Which of 8 crystals of space group C2/m has a band gap of 2.35 eV, to within 0.09 eV? Calculations with PBEsol in Quantum ESPRESSO 7.5, one candidate at a time, answer this. Below, each candidate is listed with its known mean atomic mass.

| candidate | mean atomic mass (u) |
|---|---|
| GaSbO4 | 43 |
| Mg3Bi2 | 98 |
| ZrHfSi2Ge4O16 | 36 |
| In4SiO8 | 47 |
| NaLiMgGeO4 | 24 |
| Y3GaCu4O8 | 45 |
| Sc3NiSi3 | 40 |
| Mg2Sn3O8 | 41 |

Previous results for crystals of space group C2/m point to a trend: a higher mean atomic mass mostly comes with a smaller band gap. The search follows this trend. We start with NaLiMgGeO4, which gives 3.10 eV. The result is too high. Choosing a higher mean atomic mass, we take Mg2Sn3O8, whose mean atomic mass is 41 u, and get 2.35 eV. This crystal is the one sought, which ends the search after two runs.